A screen of crystals that contain sulfur for a given density

Which of 14 crystals that contain sulfur has a density of 5.027 g/cm³, within 0.200 g/cm³? We calculate the density for one candidate at a time, with LDA in SIESTA 5.4.2.

For each candidate we already know the mean atomic mass:

```
candidate	mean atomic mass (u)
WTeS (P-6m2)	114
TiSnSe3S (Pm)	73
Mg2SeS (Ima2)	40
Cd2SeS (P3m1)	84
CdS (WC type)	72
TaSn2S6 (P-3m1)	68
NaAuS (P6_3/mmc)	84
Zn8Se5S3 (R3m)	63
Mg2TeS (P-6m2)	52
AlCdS2F (P4/mmm)	45
As2S3 (R-3m)	49
TaWSe2S2 (P3m1)	98
ReMoSeS3 (P3m1)	76
Al4TeSe2S (P3m1)	53
```

Earlier results for crystals that contain sulfur show a pattern. Those with a higher mean atomic mass mostly have a higher density. We use this to choose the next candidate.

Our first choice is Mg2TeS. The calculated density is 4.037 g/cm³.

The result is too low. A crystal with a higher mean atomic mass should help. We choose TaSn2S6, at 68 u, and get 5.592 g/cm³.

Linear estimate puts the mean atomic mass at about 62 u, so Zn8Se5S3 (63 u) is next. It gives 5.147 g/cm³.

This is the crystal we want. It took three runs to find it.